Using PBEsol in Quantum ESPRESSO, we searched for the pressure that brings the minimum direct gap of GaSb (zinc blende) to 0.25 eV, with a tolerance of 0.03 eV. The set of settings we were able to run comprises 2, 4, 6 and 8 GPa and nothing else.

At 6 GPa, the first calculation returned 0.70 eV.

The result lay too high. To learn which way to move, we ran a second calculation at 2 GPa, giving 0.27 eV.

That is close enough to the target of 0.25 eV, and no further runs were needed.